# The transverse speed of sound of crystals that contain niobium: a targeted search

The aim is to find, among 10 crystals that contain niobium, a crystal whose transverse speed of sound is 3.775 km/s to within 0.050 km/s. Candidates were calculated one after another using PET-OMat-S in UPET. Values of the volume per atom from earlier calculations are available for all candidates and are shown in the table.

| candidate | volume per atom (Å³) |
|---|---|
| TaNbRu2 (P4mm) | 16.2 |
| HfNbGa4 (Pmmm) | 17.3 |
| TiNb2CrN4 (P2/m) | 10.1 |
| Hf3NbO8 (Amm2) | 11.2 |
| HfNbN2 (Pmmn) | 11.3 |
| NbRuB (P-62m) | 12.4 |
| TaNbP2 (Imm2) | 16.0 |
| TaNbMoP3 (Amm2) | 15.5 |
| TiNbAl3PtRu4 (Amm2) | 14.6 |
| Ta2NbVSe8 (P-1) | 22.2 |

Among crystals that contain niobium, a larger volume per atom has in earlier results mostly gone together with a lower transverse speed of sound, and the search makes use of this. The first candidate is TaNbP2, whose transverse speed of sound comes out as 3.581 km/s. The next candidate is TiNbAl3PtRu4, selected for its smaller volume per atom of 14.6 Å³, since the previous value was too low. Its result is 3.201 km/s. With TiNbAl3PtRu4, the result departed from the target despite the rule of thumb. Other factors besides the volume per atom evidently play a part, and the search goes on. As the result falls short of the target, the search moves to a smaller volume per atom. The next candidate, Hf3NbO8 (11.2 Å³), yields 2.627 km/s. Against the rule of thumb, Hf3NbO8 takes the result further from the target. This indicates that the volume per atom does not account for everything, and the search is continued. To raise the result, a candidate with a smaller volume per atom is needed. TiNb2CrN4, at 10.1 Å³, gives 3.758 km/s. The result falls within the tolerance, so this crystal is the one that was looked for, and the search ends after four runs.